This search covers 10 carbon-doped crystals that contain nitrogen. The target is a maximum gap near the Fermi level of 1.7 eV, within 0.1 eV. r2SCAN calculations in VASP are run for one candidate at a time.

The candidates and their distances to the site's neighbours, known from earlier calculations, are shown in the table below.

| candidate | crystal structure | defect | mean distance to neighbours (Å) |
|---|---|---|---|
| Al2GaN3 | C222 | C-doped, cell of 24 atoms | 1.9657 |
| Al5GaN6 | P31m | C-doped, cell of 36 atoms | 1.9611 |
| Sn3N4 | P31c | C-doped, cell of 28 atoms | 2.1106 |
| YScInN3 | Cm | C-doped, cell of 24 atoms | 2.3669 |
| Zn3MoN4 | Pmn2_1 | C-doped, cell of 32 atoms | 2.0243 |
| Ca3LiMgB3N6 | R-3m | C-doped, cell of 28 atoms | 1.4226 |
| YSc4GaN6 | P2/m | C-doped, cell of 24 atoms | 2.2880 |
| Si3Sn3N8 | P-6 | C-doped, cell of 28 atoms | 1.8351 |
| ScInN2 | P2/m | C-doped, cell of 24 atoms | 2.3160 |
| Al6P5N | P31m | C-doped, cell of 36 atoms | 1.9874 |

Within carbon-doped crystals that contain nitrogen, the distances to the site's neighbours and maximum gaps near the Fermi level from earlier results mostly move in opposite directions. A larger distance to the site's neighbours thus points to a smaller maximum gap near the Fermi level. This guides which candidate is tried next. Candidate one is C-doped ScInN2. Its calculated maximum gap near the Fermi level is 1.3 eV. This is too low. A crystal with a smaller distance to the site's neighbours is next: C-doped YSc4GaN6, with 2.2880 Å. It gives 0.3 eV. For C-doped YSc4GaN6, the result went the wrong way. The distance to the site's neighbours alone does not determine the outcome. To bring the value up, C-doped Al5GaN6 is taken next, since its distance to the site's neighbours is smaller (1.9611 Å). The result is 3.7 eV. The target is estimated at a distance to the site's neighbours of about 2.1534 Å by a straight line through the last two points, and C-doped Sn3N4, with 2.1106 Å, is the closest remaining choice. It gives 0.7 eV. From a linear estimate through the last two points, the target lies at a distance to the site's neighbours of about 2.0608 Å. C-doped Zn3MoN4, at 2.0243 Å, comes closest and returns 1.7 eV. This matches the target of 1.7 eV within the tolerance. It is the crystal that was sought.